Among 13 crystals that contain titanium, one with a linear thermal expansion coefficient at 300 K of 5.68 ×10⁻⁶/K (tolerance 0.20 ×10⁻⁶/K) is sought. Candidates are calculated one after the other with PBEsol in VASP. For each candidate, the bulk modulus is already known from previous calculations. The values are:

| candidate | structure | bulk modulus (GPa) |
|---|---|---|
| TiZnCu2 | Heusler | 147.9 |
| Mg3TiB8 | P6/mmm | 177.5 |
| TiNb2B6 | R-3m | 292.4 |
| Ti2PtW | P4/mmm | 217.4 |
| TiNiSi | half-Heusler | 170.7 |
| LiTiO2 | I4_1/amd | 186.1 |
| TiTaNb2 | Heusler | 169.4 |
| Hf2TiC2N | P-3m1 | 264.1 |
| TiAlAgIr | F-43m | 185.6 |
| TiAl2B6 | R-3m | 213.9 |
| TiSi2 | Fddd | 153.2 |
| Ti3PbB | Pm-3m | 132.8 |
| TiTaNbC3 | I4mm | 311.4 |

The choice of candidates is guided by earlier results for crystals that contain titanium, in which a higher bulk modulus mostly came with a smaller linear thermal expansion coefficient at 300 K.

For TiNiSi, the first crystal calculated, the result is 7.12 ×10⁻⁶/K. That is above the target, so we choose TiAl2B6, whose bulk modulus of 213.9 GPa is higher. It gives 8.11 ×10⁻⁶/K. Against expectation, the result for TiAl2B6 is further off. The bulk modulus is only a rough guide, and the search proceeds. Since the value is too high, the next candidate is Hf2TiC2N, with a higher bulk modulus of 264.1 GPa. Its result is 5.63 ×10⁻⁶/K. It matches the target of 5.68 ×10⁻⁶/K within the tolerance, and the search stops after three runs.